# A search for a wanted shear modulus among crystals that contain barium

Which of 12 crystals that contain barium has a shear modulus of 79.66 GPa, within 3.00 GPa? Calculations in VASP 6.6.1 with PBEsol answer this, one candidate after another. The table below gives the formation energy for each candidate. These values come from earlier calculations.

| candidate | structure | formation energy (eV/atom) |
|---|---|---|
| BaCaTi2O6 | P4/mmm | -3.2146 |
| BaZrP2O8 | P-3m1 | -2.9345 |
| Ba4SO3 | Pm-3m | -2.3248 |
| BaS2 | C2/c | -1.4984 |
| Ba2TaSnO6 | P4/mmm | -2.6537 |
| BaNa2BrN | P4/mmm | -0.6996 |
| BaAlGa | P-6m2 | -0.3525 |
| KBa2BrO6 | Fm-3m | -1.5057 |
| Ba3Hf2PbO9 | P4/mmm | -2.9135 |
| K2BaS2 | P-3m1 | -1.4535 |
| BaHF | half-Heusler | -2.1740 |
| Ba2BrClF2 | P2_1/m | -3.2817 |

Among crystals that contain barium, a higher formation energy mostly goes with a lower shear modulus. Earlier results show this. We use it to choose the next candidate.

First, Ba3Hf2PbO9 is calculated. Its shear modulus is 94.11 GPa.

The value is too high. We therefore choose a crystal with a higher formation energy. That crystal is Ba4SO3, with -2.3248 eV/atom. It gives 33.61 GPa.

Drawing a straight line through the two latest results gives a formation energy of about -2.7729 eV/atom. The nearest candidate left is Ba2TaSnO6, with a formation energy of -2.6537 eV/atom. Its result is 80.72 GPa.

The value meets the target of 79.66 GPa. The search ends with this crystal.